This search looks for the strain along [010] under uniaxial stress at which the transverse strain of MgZnHgTe3 (Imm2) equals 0.45 % within 0.06 %. Each run is a PBEsol calculation in GPAW 26.7.0. The available settings are -2, -1, +1 and +2 %. I cannot run the calculation at any other value.

I start at −2 %, which gives 0.65 %. The value so far is too high. Since a crystal that is stretched in one direction usually shrinks across it, I moved to +1 %, which gave −0.33 %. A linear estimate from the last two runs puts the target near −1.4 %, so I run at −1 %, the closest setting available. It gives 0.33 %. Between the neighbouring settings −2 % and −1 % the result passes 0.45 %, but it lands within the tolerance at neither. The nearest result is 0.33 %, at −1 %. A straight-line estimate places the target at about −1.4 %.